Target: a lattice parameter a of 3.799 Å for InSe (single layer), within 0.007 Å. Setting varied: share of In replaced by Ga. Method: PET-OMat-S+D3(BJ) in UPET 0.3.1. The data set covers 0, 25, 62.5, 87.5 and 100 % and no other settings.

First run: at 0 %, 4.039 Å.

The first result, from an end setting, was too high. Settings on one side are all that is left. We try 62.5 % next. The result is 3.870 Å.

The last two runs give a linear estimate of about 89 %. The next run is at 87.5 %, the nearest available setting. It gives 3.812 Å.

Moving further in the same direction, we run at 100 %. This gives 3.779 Å.

No setting meets the target. 87.5 % and 100 % are neighbours, and the target of 3.799 Å lies between their results. Neither result is within the tolerance. The closest is 87.5 %, with 3.812 Å. A straight line between the two results reaches 3.799 Å at about 92 %.